**Finding the strain along [100] under uniaxial stress that gives La2MgTiO6 (P2_1/c) a target minimum direct gap**

Which strain along [100] under uniaxial stress brings the minimum direct gap of La2MgTiO6 (P2_1/c) to 3.187 eV, within 0.009 eV? Calculations with PBE in Quantum ESPRESSO 7.5 can answer this. Please keep in mind that only 0, +1, +2 and +3 % can be computed. Intermediate settings are not accessible.

At 0 %, the calculation gives 3.262 eV. Since the starting point was an extreme setting and the result was too high, the search can only move in one direction. The next candidate is +2 %, and it yields 3.171 eV. The next setting, +1 %, lies between 0 % and +2 %, whose results bracket the target. It gave 3.217 eV. This concludes the search without success. The results for +1 % and +2 % lie on either side of the target of 3.187 eV, and no setting exists between them, but both miss the tolerance. Closest is +2 %, which gives 3.171 eV. Linear interpolation puts the target at approximately +1.7 %.